**Finding the share of P replaced by As that gives SnP (rock salt) a chosen lattice parameter a**

At which share of P replaced by As does the lattice parameter a of SnP (rock salt) reach 5.700 Å, within 0.010 Å? This section answers the question with SevenNet-0 calculations in SevenNet. Calculations are available at 0, 25, 50, 75 and 100 % and at no other settings.

At 25 %, the first run gives a value of 5.637 Å.
This is too low, and a single run does not show which way to go. So a second run is made at 75 %. It gives 5.771 Å.
Following a straight line through the last two points, the target should lie near 49 %. So the next run is at 50 %, the closest setting, and gives 5.697 Å.
Since this is close enough to 5.700 Å, the search is complete.